Target: a band gap of 1.21 eV ± 0.02 eV for Pt2Se3S (single layer). Setting varied: biaxial strain in its plane. Method: PBE in FLEUR MaX-R8.1. Runs are available only at 0, +1.2, +2.4 and +4.8 %.

A first calculation at 0 % yields 1.37 eV. With the first run at an end of the range and its result too high, the remaining candidates lie on one side. +1.2 % is run next and gives 1.30 eV. The last two results, joined by a straight line, point to about +2.7 %. We run the nearest available setting, +2.4 %, and obtain 1.22 eV. This is within the tolerance, and the search ends.